Using VASP with r2SCAN, the change in volume per atom is calculated for one of 8 hafnium-doped crystals that contain iridium after another, until one comes within 0.08 % of 1.07 %.

Earlier calculations already give the distance to the site's neighbours for every candidate, as listed here.

| candidate | crystal structure | defect | mean distance to neighbours (Å) |
|---|---|---|---|
| YIr2Si2 | P4/nmm | Hf-doped, cell of 30 atoms | 3.14 |
| Zr2PtIr3Si4 | P-4m2 | Hf-doped, cell of 30 atoms | 3.11 |
| IrO2 | rutile | Hf-doped, cell of 24 atoms | 2.04 |
| YIr2 | cubic Laves | Hf-doped, cell of 24 atoms | 3.12 |
| TiIr3 | Cu3Au type | Hf-doped, cell of 32 atoms | 2.77 |
| Ir | fcc | Hf-doped, cell of 27 atoms | 2.73 |
| ScIr2 | cubic Laves | Hf-doped, cell of 24 atoms | 3.08 |
| Ta2NbIr | Heusler | Hf-doped, cell of 32 atoms | 2.82 |

The choice here is guided by earlier results for hafnium-doped crystals that contain iridium, where a larger distance to the site's neighbours has mostly come with a smaller change in volume per atom.

Starting with Hf-doped TiIr3, the calculation gives 0.88 %. To bring the value up, a crystal with a smaller distance to the site's neighbours is needed. Hf-doped Ir, with a distance to the site's neighbours of 2.73 Å, gives 1.11 %. That matches 1.07 % within the tolerance, so this crystal is the one sought, found after two runs.